Finding a crystal with a target volume per atom among crystals that contain lead

The aim is to find, among 11 crystals that contain lead, one with a volume per atom of 13.99 Å³ to within 0.70 Å³. I compute the volume per atom for one candidate at a time using MACE-MPA-0 in MACE 0.3.16.

I use the known mean atomic mass of the candidates, given below, to guide the search.

```
candidate            mean atomic mass (u)
ScNbPb2O6 (Fm-3m)                      65
TaAlPb2O6 (Pmm2)                       72
Ti2GePbO6 (P4/mmm)                     47
SnPb4TeSe4 (R3m)                      139
CoPb2N2 (I4/mmm)                      100
ZrTi2Pb3O9 (P4/mmm)                    64
Ba2SrPbO (P4/mmm)                     117
TaPb2BiO6 (Pmm2)                       90
Li4Au2SnPb (R3m)                       93
Ge4SnPb3 (P-43m)                      129
Ca3PbO (Pm-3m)                         69
```

For crystals that contain lead, earlier results indicate that the volume per atom is mostly larger where the mean atomic mass is higher. This guides my choice.

I start with Ge4SnPb3, whose volume per atom comes out as 31.27 Å³. The result exceeds the target. I therefore choose ZrTi2Pb3O9, whose mean atomic mass is lower at 64 u, and obtain 13.40 Å³. The value agrees with 13.99 Å³ within the tolerance, so this crystal is the answer to the search.